### MgF2 (rutile): finding the biaxial strain in the (001) plane that gives the wanted minimum direct gap

We calculate the minimum direct gap of MgF2 (rutile) with mBJ in VASP at several values of the biaxial strain in the (001) plane, and stop when it reaches 10.95 eV within 0.01 eV. The crystal structures come from an earlier relaxation with PBEsol. At present the workflow accepts just the settings -3.6, -2.4, -1.2 and 0 %.

The first result is 10.88 eV, at 0 %. Because the first run starts at the end of the available range and falls short of the target, the search continues only on the remaining side. Setting −2.4 % follows and yields 11.02 eV. A linear estimate from the last two runs puts the target near −1.2 %. We run the nearest available setting, −1.2 %, and get 10.95 eV. This is within the tolerance, so the search ends.